At which pressure does the mean nearest-neighbour distance of TaVS5 (I4mm) reach 2.205 Å, within 0.001 Å? We answer this with PBEsol calculations in CP2K. We pick the answer from 0, 0.5, 1 and 2 GPa, because those are the only settings we can run.

Our first run uses 0 GPa and returns 2.218 Å. So far the result is too high. We know that pressure usually brings the atoms closer together, so the next run uses 0.5 GPa and gives 2.212 Å. From the last two runs, a linear estimate gives about 1.08 GPa. The nearest setting we can use is 1 GPa, and it gives 2.205 Å. The result falls within the tolerance, and we stop after three runs.